# Finding the biaxial strain in the (001) plane at which CoCu4IrWMo (Amm2) reaches a chosen volume per atom

The question here is at which biaxial strain in the (001) plane the volume per atom of CoCu4IrWMo (Amm2) reaches 13.15 Å³, within 0.01 Å³. Calculations with PET-OMat-S in UPET 0.3.1 answer it. Keep in mind that we can only run the calculations at -1, -0.5, 0, +0.5 and +1 %, so the answer has to be one of those settings.

I started at -1 %, which gives 13.10 Å³. The current result is too low, and stretching a crystal usually gives it more volume. Putting those two together, the next setting to try was 0 %. It gave 13.19 Å³.

Drawing a straight line through the last two results puts the target at roughly -0.44 %. The closest setting I could use is -0.5 %, and it gives 13.15 Å³. That is within the tolerance, so the search stops here.